Finding the thickness of a film with (010) faces at which Cd4Se3S (Cm) reaches a target electron affinity

We sought the thickness of a film with (010) faces at which the electron affinity of Cd4Se3S (Cm) reaches 4.1 eV, within 0.1 eV, using PBEsol calculations in GPAW 26.7.0. Within this study, runs can be made at 4.3, 6.4, 8.5 and 10.6 Å and at no other setting.

At 8.5 Å, the initial calculation yields 4.3 eV. Being too high, the result alone does not indicate the way to go, so we tried 4.3 Å next and obtained 3.8 eV. The runs at 4.3 Å and 8.5 Å bracket the target. An intermediate run at 6.4 Å gives 4.1 eV. This lies within the tolerance, and the search for 4.1 eV ended after three runs.